This section determines the strain along [001] under uniaxial stress for which the density of Ta2W2Mo (Fmm2) is 16.64 g/cm³ within 0.01 g/cm³. All runs use rev-vdW-DF2 in CP2K 2026.2. Runs are available at -2.4, -1.6, -0.8 and 0 % and at no intermediate or further settings.

The first calculation is done at 0 % and gives 16.55 g/cm³.
It is known that stretching a crystal usually lowers its density. With the current value too low, this points to −1.6 % as the next setting. The run gave 16.65 g/cm³.
Since this is close enough to 16.64 g/cm³, the search is complete.
An interpolation between the runs gives about −1.440 % for exactly 16.64 g/cm³.